At which pressure does the volume per atom of WMoSe2S2 (P-6m2) reach 17.4 Å³, within 0.1 Å³? This was determined with PBE+D3(BJ) calculations in GPAW. Runs are restricted to 0, 2, 4, 6 and 8 GPa.

A value of 16.7 Å³ is obtained in the first run, at 8 GPa.
The value obtained so far is too low. Since pressure lowers the volume per atom, the next run uses 4 GPa, which gives 17.4 Å³.
The search stops at 4 GPa, which gives 17.4 Å³ and so meets the target.